## Finding a crystal of the desired electron affinity among films that contain cadmium

We looked for a crystal with an electron affinity of 3.915 eV, within 0.050 eV, among 10 films that contain cadmium. Each candidate was calculated in turn with PBE+D3(BJ) in SIESTA 5.4.2. Relaxation of the crystal structures had been carried out earlier, with PBEsol.

Earlier calculations had already given the band gap for every candidate. These values are collected below.

\begin{tabular}{lrrr}
\hline
candidate & crystal structure & film & band gap (eV) \\
\hline
CdSe(10-10) & wurtzite & 14.9 Å & 1.3 \\
CdO(10-10) & wurtzite & 15.7 Å & 0.3 \\
MgCd4Se5(100) & I-4m2 & 8.6 Å & 1.8 \\
CdHg4Te4Se(11-20) & R3m & 4.6 Å & 1.8 \\
ZnCdHg4Se6(010) & Cm & 12.8 Å & 0.8 \\
MgCdSe2(110) & I-42d & 4.2 Å & 2.7 \\
MgZn2CdO4(010) & Cm & 8.3 Å & 1.5 \\
Cd2AsBr(11-20) & P3m1 & 4.4 Å & 2.1 \\
HgCdTe2(11-20) & P3m1 & 6.9 Å & 1.8 \\
Be2CdHgS4(11-20) & P3m1 & 9.3 Å & 1.8 \\
\hline
\end{tabular}

The selection was guided by earlier results for films that contain cadmium, in which the electron affinity was mostly smaller where the band gap was larger.

The first crystal calculated was CdO(10-10). Its electron affinity came out at 5.285 eV.

The result exceeded the target, and a candidate with a larger band gap was chosen, MgCd4Se5(100) at 1.8 eV. This gave 3.938 eV.

The crystal examined last was accordingly the one being looked for.